Biaxial strain in the (001) plane needed for a given mean nearest-neighbour distance in In3SbAsP (Cm)

Target for In3SbAsP (Cm): mean nearest-neighbour distance of 2.6471 Å, tolerance 0.0020 Å. The setting varied is biaxial strain in the (001) plane. Calculations use PBE in VASP. Runs are possible only at -3.6, -2.4, -1.2 and 0 %.

The first calculation, at 0 %, returns 2.6610 Å. Current result: too high. Because stretching a crystal usually moves its atoms apart, -1.2 % is the setting to try next. The run gives 2.6483 Å. Close enough to the target of 2.6471 Å. Search finished.